Which of 11 crystals of space group P-6 has a Debye temperature of 334 K, within 10 K? The Debye temperature is calculated with MACE-MPA-0 in MACE, one candidate at a time.

Known from earlier calculations, the volume per atom of each candidate is given in the following table.

```
candidate    volume per atom (Å³)
Ti3Ni3SiGe2                  13.8
Si3Pb3N8                     14.4
Zr6FeTeS                     19.9
TaNb5N6                      11.5
LaY3Cl12                     25.7
HfMoCN                       11.9
Co6SiGeSn                    12.7
Ni6SiGeSn                    12.8
Pd6SiGe2                     15.2
Co3Pd3Si2Ge                  12.9
La2Br3Cl3                    29.5
```

For crystals of space group P-6, the volume per atom and the Debye temperature mostly move in opposite directions in earlier results, with a larger volume per atom going with a lower Debye temperature. The choice below follows this.

1. Starting with Ni6SiGeSn, the result is 299 K.
2. With the value below the target, TaNb5N6 is chosen for its smaller volume per atom of 11.5 Å³. It yields 501 K.
3. The last two results, joined by a straight line, point to a volume per atom of about 12.6 Å³. Of those left, Co6SiGeSn with 12.7 Å³ is nearest. It yields 333 K.

That is within the tolerance, so this crystal is the answer, found after three runs.